The question addressed here is which pressure gives AlB7N8 (Imm2) a mean nearest-neighbour distance of 1.472 Å, to within 0.001 Å. Runs are carried out with PET-OMat-S+D3(BJ) in UPET. Calculations can be run only at the following settings: 0, 2, 4 and 8 GPa.

A first calculation at 0 GPa returns 1.477 Å.

It is known that pressure usually brings the atoms closer together. With the present value too high, the search therefore moves to 4 GPa, which returns 1.471 Å.

That lies within tolerance of the target of 1.472 Å, and the search stops after two runs.